The task in this exercise is to find the biaxial strain in the (10-10) plane that brings the mean nearest-neighbour distance of ZnHgSeS (P3m1) to 2.4543 Å, to within 0.0020 Å, using Stillinger-Weber as implemented in LAMMPS. Calculations are available only at the following settings: -3.6, -2.4, -1.2 and 0 %.

The first run, at -3.6 %, gives 2.4286 Å.

The value so far is too low. Because stretching a crystal usually moves its atoms apart, the next setting should lie on the side this indicates, so we try -1.2 %. It gives 2.4535 Å. Since this result is within the tolerance of the target, no further run is needed.